# Biaxial strain in the (0001) plane and the density of CoCu (NiAs type)

Question: at which biaxial strain in the (0001) plane does the density of CoCu (NiAs type) reach 8.646 g/cm³, within 0.008 g/cm³? Calculations with MEAM in LAMMPS 22 Jul 2025 answer it. Only the following settings are available: 0, +0.5, +1 and +1.5 %.

The search begins at +1 %, with a result of 8.670 g/cm³.

Because stretching a crystal usually lowers its density and the current value is too high, the next setting to try is +1.5 %. This yields 8.628 g/cm³.

The target of 8.646 g/cm³ sits between two neighbouring settings, +1 % and +1.5 %. Neither result is within the tolerance. The best available choice is +1.5 %, which gives 8.628 g/cm³. A linear estimate places the target at about +1.29 %.